A lattice parameter a of 6.3842 Å, within 0.0007 Å, is targeted for TiMo3Ge8 (Pm) by varying the share of Mo replaced by W. All runs were made in Quantum ESPRESSO 7.5 with PBEsol. Only a fixed set of settings can be used for the runs, namely 0, 33.3, 66.7 and 100 %.

The first run, at 66.7 %, gives 6.3786 Å.

The value is below the target. Since a single run does not show which way to go, a second one was made at 100 %, giving 6.3838 Å. The result is close enough to the target of 6.3842 Å, and two runs were needed in total.